### Finding the right biaxial strain in the (0001) plane for a chosen mean nearest-neighbour distance in B2PN (R3m)

We want the biaxial strain in the (0001) plane at which B2PN (R3m) has a mean nearest-neighbour distance of 1.6793 Å, to within 0.0010 Å, and we find it with PBE calculations in VASP. Results can be obtained for -2, -1, 0, +1 and +2 % and nothing in between.

To begin with, a run at 0 % gives 1.6942 Å. The value so far is too high. Since stretching a crystal usually moves its atoms apart, the next setting to try is −2 %, which gives 1.6799 Å. This is close enough to the target of 1.6793 Å, and the search stops.